The question is which of 13 indium-doped crystals has a change in volume per atom of 1.35 %, within 0.10 %. The change in volume per atom is calculated for one candidate at a time with MACE-MPA-0 in MACE 0.3.16. Earlier calculations already give the distance to the site's neighbours for every candidate, as listed here:

```
candidate   crystal structure                      defect  mean distance to neighbours (Å)
GeSn3O8                  Immm  In-doped, cell of 24 atoms                            2.142
CrMo3N4                 P-3m1  In-doped, cell of 32 atoms                            2.238
SiC               zinc blende  In-doped, cell of 54 atoms                            2.121
TaSiC2                 P6_3mc  In-doped, cell of 32 atoms                            2.231
HfSiGe2O8                Pmmm  In-doped, cell of 36 atoms                            2.133
ZrTiSn2                Pmn2_1  In-doped, cell of 32 atoms                            3.026
KMgScN2                 P-4m2  In-doped, cell of 40 atoms                            2.220
Ba2ZrHfO6              P4/mmm  In-doped, cell of 40 atoms                            2.186
Si3Ge3N8                   C2  In-doped, cell of 28 atoms                            2.102
HfSn3S8                  R-3m  In-doped, cell of 24 atoms                            2.661
ScVO4                  I4_1/a  In-doped, cell of 24 atoms                            2.077
Mg3Zn3Se5O                 R3  In-doped, cell of 24 atoms                            2.239
GaBi              zinc blende  In-doped, cell of 32 atoms                            2.903
```

Since earlier results for indium-doped crystals show that a larger distance to the site's neighbours mostly comes with a smaller change in volume per atom, that relation is used to decide which candidate to try. The search begins with In-doped ZrTiSn2, for which the change in volume per atom is −0.01 %. Being too low, this calls for a candidate with a distance to the site's neighbours that is smaller. In-doped HfSn3S8, at 2.661 Å, gives 0.42 %. That is too low, so the next candidate should have a distance to the site's neighbours that is smaller: In-doped Mg3Zn3Se5O, with 2.239 Å. It gives 1.26 %. This is the crystal we were looking for, so the search stops here.